### The electron affinity of films that contain chlorine and the search for a match

Among 12 films that contain chlorine, we seek one whose electron affinity is 2.98 eV, within 0.10 eV. Calculations with PBE+D3(BJ) in VASP 6.6.1 check the candidates one at a time. Before these calculations, the structures had been relaxed with PBEsol. For each candidate, the band gap comes from earlier calculations. They are listed here.

| candidate | crystal structure | film | band gap (eV) |
|---|---|---|---|
| Cu5I2Cl3(110) | – | 9 Å, I at the surface | 0.9 |
| KCl(001) | rock salt | 15.6 Å | 5.1 |
| Na3Ag2Cl5(010) | Immm | 11.0 Å | 2.2 |
| Mg2BrCl3(11-20) | P-6m2 | 4.3 Å | 3.7 |
| KClO4(001) | Pnma | 7.3 Å | 5.6 |
| CuCl(11-20) | wurtzite | 9.3 Å | 1.3 |
| BaCl2(010) | Pnma | 9.3 Å | 5.1 |
| Cu5Br2Cl3(110) | – | 9 Å, Br at the surface | 1.1 |
| Cd2PCl(11-20) | P3m1 | 8.6 Å | 0.9 |
| CsRbCl2(110) | P4/mmm | 10.1 Å | 4.6 |
| Na2BrCl(110) | P4/mmm | 5.8 Å | 4.7 |
| Rb2CdCl4(100) | I4/mmm | 13.0 Å | 3.2 |

Earlier results give a useful hint, at least for films that contain chlorine. The band gaps and electron affinities mostly move in opposite directions. So a candidate with a larger band gap likely has a smaller electron affinity. First up is CuCl(11-20), with an electron affinity of 3.83 eV. The result is above the target. We turn to a crystal with a larger band gap: Na3Ag2Cl5(010), at 2.2 eV. Its result is 2.98 eV. That is close enough to 2.98 eV. The search among the crystals ends here.